# The biaxial strain in the (0001) plane at which MgI2 (CdI2 type) reaches a target mean nearest-neighbour distance

Target: a mean nearest-neighbour distance of 2.970 Å for MgI2 (CdI2 type), within 0.002 Å, reached by adjusting the biaxial strain in the (0001) plane. Method: rVV10, in the unnamed code. The possible settings for a run are limited to -1.6, -0.8, 0, +0.8 and +1.6 %, so the answer has to be found among these values.

The first run, at 0 %, gives 2.953 Å. The present result is too low, and stretching a crystal usually moves its atoms apart. This points to +0.8 % as the next setting. There the value comes out at 2.962 Å. A straight line through the last two runs reaches the target at about +1.51 %. The nearest available setting is +1.6 %, which gives 2.971 Å. The result lies close enough to the target of 2.970 Å, and the search stops after three runs.